## Finding the strain along [11-20] under uniaxial stress that gives Zn2CdS3 (P3m1) a chosen uniaxial stress

At which strain along [11-20] under uniaxial stress does the uniaxial stress of Zn2CdS3 (P3m1) come to -1.319 GPa, within 0.300 GPa? I answered this with calculations using Stillinger-Weber in LAMMPS. Only -3, -1.5, +1.5 and +3 % can be used as settings.

A first run at +3 % results in 3.207 GPa.

I found the value to be too high. As more stretching needs more tensile stress, the next setting to try was -1.5 %, and it gave -1.382 GPa.

That is close enough to the target of -1.319 GPa, and no further runs were needed.

Interpolated between the calculated points, the setting for exactly -1.319 GPa is roughly -1.44 %.